Which of 13 crystals that contain caesium has a mean nearest-neighbour distance of 2.771 Å, within 0.040 Å? We answer this by calculating one candidate at a time with r2SCAN in GPAW.

Before the search, the mean atomic mass of each candidate is available. The values are these:

```
candidate	mean atomic mass (u)
CsRbO2 (Pmmn)	62.59
Cs2NaInCl6 (Fm-3m)	61.63
CsRbSnI5Cl (Imm2)	111.89
Cs2PtCl6 (Fm-3m)	74.84
CsPbCl3 (cubic perovskite)	89.29
CsRb3Na2O6 (Pmm2)	44.27
Cs2PtF6 (Fm-3m)	63.88
Cs2PtBr6 (Fm-3m)	104.48
CsZn4P3 (P4/mmm)	60.92
CsWN2F (P4/mmm)	72.75
Cs2AgSbCl6 (Fm-3m)	70.81
CsGaCl3 (Fm-3m)	61.80
Cs4SnPb3Br12 (Im-3m)	111.54
```

Earlier results for crystals that contain caesium show that those with a higher mean atomic mass mostly have a larger mean nearest-neighbour distance. This guides the choice of the next candidate.

For CsZn4P3, the first candidate, the mean nearest-neighbour distance is 2.577 Å. That is too low, so a crystal with a higher mean atomic mass is next: CsWN2F, with a mean atomic mass of 72.75 u. It gives 2.220 Å. CsWN2F does not follow the rule of thumb: its result lies further from the target. This shows that the mean atomic mass is not all that matters. The search continues. Since we are below the target, we move to a higher mean atomic mass. Cs2PtBr6, at 104.48 u, gives 2.792 Å. The search is complete: this is the crystal we were after, found after three runs.